The task is to find the biaxial strain in the (001) plane that brings the volume per atom of Hf3TiN4 (I4/mmm) to 11.218 Å³. A deviation of up to 0.030 Å³ is accepted. We use PBE in VASP 6.6.1. We can compute results at -1.2, 0, +1.2 and +2.4 %, and at no other setting.

A first run at +1.2 % gives 11.453 Å³. The value so far is too high. It is known that stretching a crystal usually gives it more volume. The next run therefore used 0 % and gave 11.236 Å³. The value falls within the tolerance. The search took two runs in all.